In this exercise, the band gap of 10 crystals that contain scandium is calculated one candidate at a time, using PBE in VASP, until one comes within 0.09 eV of 2.46 eV. From previous calculations we already know the formation energy of each candidate. These values are collected in the following table.

```
candidate  structure  formation energy (eV/atom)
ScCuTe2         P3m1                     −0.7566
ScGaN2          Pmmn                     −0.9233
ScNbSn2O6       Amm2                     −2.2971
ScGe4Sn3       Pm-3m                      0.0436
ScInS3            Cm                     −1.1550
ScVSi2        Pmn2_1                     −0.6016
ScAuGe        P6_3mc                     −0.7358
Sc2CS           P3m1                     −0.9033
ScAgF4          R-3m                     −2.8841
Lu3ScAg4       Im-3m                     −0.3300
```

Previous work on crystals that contain scandium shows that a higher formation energy mostly comes with a smaller band gap, which gives us a sensible order in which to try the candidates.

We start with Lu3ScAg4. Its band gap is calculated to be 0.00 eV.

To bring the value up, we pick a crystal with a lower formation energy: ScNbSn2O6, at −2.2971 eV/atom. This gives 2.36 eV.

Since the value is too low, we try ScAgF4, whose formation energy is lower at −2.8841 eV/atom. The result is 2.48 eV.

That matches the target of 2.46 eV within the tolerance, and the search is complete after three runs.